Finding the share of Ta replaced by Nb that gives TaVN2 (P-6) a chosen shear modulus

Calculations with PET-OMat-S in UPET 0.3.1 are used to find out at which share of Ta replaced by Nb the shear modulus of TaVN2 (P-6) equals 154.5 GPa, within 0.8 GPa. Only the following settings are available for runs: 0, 33.3, 66.7 and 100 %.

The run at 66.7 % comes first and gives 152.9 GPa. Too low, but a single point says nothing about the slope. We therefore run at 100 %, which gives 149.1 GPa. We moved away from the target, so the next run is at 33.3 %, on the opposite side. It gives 157.1 GPa. We are left with two neighbouring settings, 33.3 % and 66.7 %, whose results bracket the target of 154.5 GPa without either falling within the tolerance. The closer result belongs to 66.7 %: 152.9 GPa. A straight line through both results meets the target at about 54 %.